Using SevenNet with SevenNet-0+D3(BJ), we calculate the longitudinal speed of sound of 10 crystals that contain cadmium one at a time, until one reaches 5.8 km/s within 0.1 km/s. The table below summarizes the mean nearest-neighbour distance of each candidate, taken from earlier calculations.

| candidate | structure | mean nearest-neighbour distance (Å) |
|---|---|---|
| Cs2CdTe2O6 | R-3m | 2.14 |
| ZnBe2Cd3Se6 | P1 | 2.36 |
| InCdBiTe | R3m | 2.85 |
| Mg2Zn2CdO5 | R3m | 2.00 |
| Zn2BeCdTe2Se2 | Cmm2 | 2.41 |
| CdSe | wurtzite | 2.65 |
| MgZnCd2S4 | P3m1 | 2.42 |
| CdTiO3 | R3c | 1.95 |
| MgCdTe2 | R3m | 2.78 |
| Mg8ZnCdO10 | C2/m | 2.08 |

In earlier results for crystals that contain cadmium, crystals whose mean nearest-neighbour distance is larger mostly have a longitudinal speed of sound that is lower. This gives us a reasonable order in which to try the candidates.

Our starting candidate is MgCdTe2. Its longitudinal speed of sound turns out to be 3.2 km/s. The result is below the target. We therefore choose a candidate with a smaller mean nearest-neighbour distance, namely Cs2CdTe2O6 at 2.14 Å, and obtain 3.4 km/s. We are below the target, and a crystal with a smaller mean nearest-neighbour distance comes next: CdTiO3, at 1.95 Å. Its result is 5.8 km/s. That matches the target of 5.8 km/s, so this is the crystal we wanted, and the search is complete after three runs.